**Adjustment of biaxial strain in the (001) plane to obtain a given mean nearest-neighbour distance in AlGa2In2N5 (Imm2)**

For AlGa2In2N5 (Imm2), the biaxial strain in the (001) plane is sought at which the mean nearest-neighbour distance equals 1.981 Å, with a tolerance of 0.001 Å. The values are obtained from calculations with MACE-MPA-0 in MACE 0.3.16. Calculations can be performed only at the following settings: -1, 0, +1 and +2 %.

The starting point is +2 %, which gives 1.991 Å.

The result so far is too high. The relation that stretching a crystal usually moves its atoms apart determines the side on which the search continues, and the calculation at +1 % yields 1.986 Å.

A linear estimate based on the last two results places the target near 0.0 %. The run is therefore made at 0 %, the closest available setting, and yields 1.981 Å.

This agrees with the target within the tolerance, so no further calculation is required.